**BiVO4 (I4_1/amd): the strain along [001] under uniaxial stress at which a target volume per atom is reached**

The volume per atom of BiVO4 (I4_1/amd) is to be brought to 14.29 Å³, within 0.01 Å³, by choice of the strain along [001] under uniaxial stress. Runs at several settings are calculated with PBEsol in VASP. No settings other than 0, +0.75, +1.5 and +2.25 % are accessible for the runs.

At +1.5 %, a value of 14.31 Å³ is found in the first run.

Because stretching a crystal usually gives it more volume, a value that is too high indicates on which side the next setting should lie. The setting +0.75 % was taken and yielded 14.28 Å³.

With this, the target of 14.29 Å³ is met within the tolerance, and the search is ended.

Interpolation between the runs places exactly 14.29 Å³ at about +1.000 %.